Target: a transverse speed of sound of 3.781 km/s, within 0.080 km/s, among 14 crystals that contain niobium. Calculations are PET-OMAD-S in UPET 0.3.1, one candidate per run. From earlier calculations I already have the volume per atom of each candidate:

```
candidate           volume per atom (Å³)
TaNb3Sb4 (Pmm2)                     20.7
Zr2Nb4C3 (P-3m1)                    14.7
TaNbSb4 (P2/m)                      22.2
Nb3Ag (Fm-3m)                       17.3
Ti5NbAl2C4 (P3m1)                   12.5
Li2NbSbO6 (R-3)                     10.5
Nb2O5 (Pmmn)                        13.9
Ta2Nb2Si3Ge (Pm)                    15.9
Nb2WMoSi8 (Cmm2)                    13.9
NbWO4 (Cmmm)                        11.3
TaNbN2 (P-6)                        11.3
Ti2NbVSi4 (Pmmm)                    14.2
TaNbRu2Sb2 (P-4m2)                  19.1
NbAlO4 (C2/c)                        9.4
```

Earlier results for crystals that contain niobium show that those with a larger volume per atom mostly have a lower transverse speed of sound. I use this to choose the next candidate. First run: Ti2NbVSi4, with a transverse speed of sound of 3.120 km/s. The result is below the target, so I picked NbWO4, with a smaller volume per atom of 11.3 Å³. Result: 3.711 km/s. That matches 3.781 km/s within tolerance, so I have my crystal.